At what biaxial strain in the (010) plane does the band gap of Sc2AlGaO6 (Cm) reach 2.837 eV, within 0.020 eV? Calculations with optB88-vdW in SIESTA are used to answer this. The crystal structures were relaxed beforehand with PBE. Calculations are available only at -2.4, -1.2, 0, +1.2 and +2.4 %.

The search begins at +2.4 %, with a result of 2.540 eV.
With the extreme setting already giving too low a value, only settings in one direction are left to test. Next is 0 %, with a result of 2.749 eV.
A straight line through the last two runs reaches the target at about -1.0 %. The nearest available setting is -1.2 %, which gives 2.832 eV.
The result lies within the tolerance, so the search stops here.